Finding a crystal with a given density among crystals that contain tungsten

We want to find, among 16 crystals that contain tungsten, one with a density of 10.663 g/cm³, give or take 0.400 g/cm³. Candidates are calculated one after another with r2SCAN+SOC in the unnamed plane-wave code. The mean atomic mass of all candidates is already available, as shown in the following table.

| candidate | structure | mean atomic mass (u) |
|---|---|---|
| IrRuWMo | Pmmm | 143.3 |
| WSnO5 | Pmc2_1 | 54.6 |
| Hf2WC3 | I4/mmm | 96.1 |
| NbWC | P4/nmm | 96.3 |
| ZnWN2 | P6_3/mmc | 69.3 |
| W2C | Pnnm | 126.6 |
| NbW2Si6 | Fmmm | 69.9 |
| HfTaWC3 | Imm2 | 96.6 |
| VW3 | Cmmm | 150.6 |
| TiCuRhW | P4mm | 99.5 |
| TaW2Si6 | Fmmm | 79.7 |
| W18O49 | P2/m | 61.1 |
| WMoSiN | Pmm2 | 80.5 |
| W3MoN4 | P-6m2 | 87.9 |
| WO3 | Pbcn | 58.0 |
| WSiAs | P4/nmm | 95.6 |

Earlier results for crystals that contain tungsten show that those with a higher mean atomic mass mostly have a higher density, which guides the choice.

A first calculation, for W2C, yields a density of 16.920 g/cm³. Too high, then, so we look for a lower mean atomic mass and pick TaW2Si6 (79.7 u). The result is 9.626 g/cm³. The linear estimate from the last two results is a mean atomic mass of about 86.4 u. The closest remaining candidate is W3MoN4, at 87.9 u, which gives 14.362 g/cm³. From a straight line through the last two results, the mean atomic mass we want is about 81.5 u. The nearest remaining candidate is WMoSiN (80.5 u), giving 10.469 g/cm³. That matches the target of 10.663 g/cm³, and the search stops after four runs.